Out of 11 crystals of space group P3m1, one with a Young's modulus of 55.55 GPa is wanted, within 10.00 GPa. The Young's modulus of each candidate is calculated separately, with PET-OMAD-S in UPET.

Previous calculations provide the mean nearest-neighbour distance for all candidates, summarised here.

| candidate | mean nearest-neighbour distance (Å) |
|---|---|
| TaWMo3N5 | 2.163 |
| Al3Ga2BAs6 | 2.356 |
| Ga6Sb2AsP3 | 2.417 |
| MgZnCdSe3 | 2.514 |
| Mg2TeS | 2.533 |
| Cd4HgS5 | 2.526 |
| GaInSbN | 2.185 |
| CdSiN2 | 1.833 |
| PdPtPbSb | 2.741 |
| NbSi3C4 | 1.925 |
| HfTi2TaN4 | 2.148 |

Since earlier results for crystals of space group P3m1 mostly pair a larger mean nearest-neighbour distance with a lower Young's modulus, the mean nearest-neighbour distance of each candidate serves as a guide to its Young's modulus.

1. Starting with Al3Ga2BAs6, the calculated Young's modulus is 98.65 GPa.
2. This is too high, so the next candidate has a larger mean nearest-neighbour distance: Ga6Sb2AsP3, whose mean nearest-neighbour distance is 2.417 Å. It gives 88.19 GPa.
3. A linear estimate from the last two results places the target near a mean nearest-neighbour distance of 2.607 Å. The closest remaining candidate is Mg2TeS (2.533 Å), which gives 30.75 GPa.
4. A linear estimate puts the target at a mean nearest-neighbour distance of about 2.483 Å. Of the remaining crystals, MgZnCdSe3 comes closest with 2.514 Å, and its calculation gives 46.66 GPa.

That value is close enough to 55.55 GPa, so this crystal is the one sought, found after four runs.